Screening crystals of space group P31m that contain sulfur for a target effective electron mass

We search 9 crystals of space group P31m that contain sulfur for an effective electron mass of 0.175 mₑ, within 0.020 mₑ, with one PBEsol calculation in GPAW per candidate.

The table lists the band gap of each candidate from previous calculations.

```
candidate      band gap (eV)
Rb4Au6S5               2.148
Mg3Hg3Se5S             0.415
Mg3Hg3SeS5             0.687
Tl4Au6S5               0.708
Zn6Te5S                1.070
Zn3Be3Te2Se3S          1.938
Cs4Au6S5               2.231
Pb3SeS2                1.084
K4Au6S5                2.000
```

Previous results for crystals of space group P31m that contain sulfur link a larger band gap mostly to a larger effective electron mass, and the choice is based on this.

First, Zn6Te5S is calculated, giving 0.112 mₑ.

A larger band gap should raise the result, so Zn3Be3Te2Se3S (1.938 eV) is calculated next, giving 0.446 mₑ.

The straight line through the last two results reaches the target near a band gap of 1.234 eV. The nearest candidate left is Pb3SeS2 (1.084 eV), with 0.262 mₑ.

After three runs, the search (target: 0.175 mₑ) ended without a match. The results and the guiding rule point to a band gap between 1.070 eV and 1.084 eV, yet no remaining candidate lies in that interval. The closest result was 0.112 mₑ, for Zn6Te5S.